We want to find the biaxial strain in the (001) plane at which InAg6Sn (P4/mmm) has a volume per atom of 17.53 Å³, give or take 0.01 Å³. To find it, we run LDA in VASP 6.6.1. We can only run the calculation at a fixed set of settings, namely 0, +1, +2 and +3 %.

We start at 0 % and get 17.35 Å³. The current value is too low. It is known that stretching a crystal usually gives it more volume. Following that, the next setting is +2 %, with a result of 17.46 Å³. Using a straight line through the two latest runs, we'd expect the target at about +3.3 %. We run the nearest setting, +3 %, and get 17.53 Å³. So the answer is +3 %, where the result is 17.53 Å³. It took three runs to get there.